At which biaxial strain in the (001) plane does the minimum direct gap of Si3GeO8 (Cmmm) reach 3.66 eV, within 0.01 eV? We answer this with PBEsol calculations in VASP. Calculations are available only at 0, +0.8, +1.6 and +2.4 %.

Starting from 0 %, the calculation gives 3.85 eV. The first run used a setting at one end of the available range and gave a value above the target, so only settings on one side remain. The next run, at +1.6 %, gives 3.67 eV. No further adjustment is required, as this result meets the tolerance.